### Screening net spin moments per atom of crystals of three elements

This entry looks for a net spin moment per atom of 0.639 μB, to within 0.060 μB, among 10 crystals of three elements, calculating one candidate at a time with PBE in VASP. From earlier runs, the mean nearest-neighbour distance of each candidate is as follows.

\begin{tabular}{lrr}
\hline
candidate & structure & mean nearest-neighbour distance (Å) \\
\hline
V2CuO6 & C2/m & 1.744 \\
GaCuO2 & Cmmm & 1.938 \\
FeMoB2 & I4\_1md & 2.030 \\
HfCrN2 & P-3m1 & 2.176 \\
Al2CoNi & Cmcm & 2.468 \\
Fe3Co2Pd & P4/mmm & 2.492 \\
Cr2CdSe4 & spinel & 2.571 \\
VCrAs2 & P-3m1 & 2.520 \\
LaCeH6 & R-3m & 2.357 \\
Mn3CoTe4 & P-3m1 & 2.755 \\
\hline
\end{tabular}

Previous data on crystals of three elements link a larger mean nearest-neighbour distance to a larger net spin moment per atom in most cases, and that steers which candidate comes next. The search starts with Fe3Co2Pd, whose net spin moment per atom comes out at 2.025 μB. The result lies above the target, so the search moves to a smaller mean nearest-neighbour distance. GaCuO2, at 1.938 Å, gives 0.011 μB. The linear estimate from the last two results is a mean nearest-neighbour distance of about 2.111 Å. Of the crystals left, HfCrN2, at 2.176 Å, is nearest, and it gives 0.600 μB. This is the crystal we were looking for, so the search stops here.